Find, among 11 crystals of four elements, one with a minimum direct gap of 2.26 eV within 0.09 eV. Each candidate is calculated in turn with HSE06 in VASP. A separate method, PBE+D3(BJ), was used to relax the structures first. Each candidate's mean atomic mass is available from the start:

```
candidate          mean atomic mass (u)
BiAsTe2S (R3m)                    114.2
Sb4Te4SeS (Pm)                    110.8
ScAuSeS (P3m1)                     88.2
YTaBr7Cl (P1)                      86.5
In8Te2Se5S (Pm)                   100.0
WMoSeS3 (Cm)                       75.8
Zr4HfSe5S5 (P3m1)                  73.2
TiSn3Se5S3 (P3m1)                  74.6
ZrSn2Se5S (P3m1)                   84.0
W2Mo2TeSe7 (P3m1)                 103.3
KCuH2O2 (C2)                       22.8
```

Guide: in earlier results for crystals of four elements, the minimum direct gap is mostly smaller where the mean atomic mass is higher. Candidate 1 is TiSn3Se5S3, which gives 1.09 eV. The result is below the target, so we move to a lower mean atomic mass and take Zr4HfSe5S5, at 73.2 u. Result: 1.50 eV. This is too low, so a crystal with a lower mean atomic mass comes next: KCuH2O2, with a mean atomic mass of 22.8 u. It gives 4.46 eV. After three runs, the search for 2.26 eV stops without a match. The results and the search rule require a mean atomic mass between 22.8 u and 73.2 u, and none of the remaining candidates lies in that interval. The nearest value found was 1.50 eV, for Zr4HfSe5S5.